Out of 11 crystals of space group R-3, we want the one with a minimum direct gap of 5.60 eV, within 0.20 eV. Candidates are calculated in turn with PBE, using FLEUR. The atoms sit where a prior PBEsol relaxation put them. Here is the mean atomic mass of every candidate, which we know beforehand.

```
candidate	mean atomic mass (u)
MgTiBi2O6	59
MgGeO3	29
LiPF6	19
SrSnO3	51
TiGeO3	34
Ba2LaSbO6	63
GaInO3	47
MgSiO3	20
KTaO3	54
LiNbF6	27
LiNbO3	30
```

We can use what is known for crystals of space group R-3. In earlier results, those with a higher mean atomic mass mostly had a smaller minimum direct gap, so that is how we pick.

Starting with Ba2LaSbO6, we get 4.17 eV. Below the target, so a lower mean atomic mass is next: SrSnO3 with 51 u. Result: 3.33 eV. SrSnO3 went the wrong way despite its mean atomic mass. So mean atomic mass alone does not decide it, and the search goes on. Since that is too low, we choose LiNbO3, with a lower mean atomic mass of 30 u, and obtain 4.00 eV. Too low, which points to a lower mean atomic mass. LiPF6, at 19 u, gives 7.96 eV. Drawing a line through the last two points, the target sits near a mean atomic mass of 26 u. LiNbF6 comes closest with 27 u and gives 5.51 eV. That is close enough to 5.60 eV. This crystal is the answer, and the search took five runs.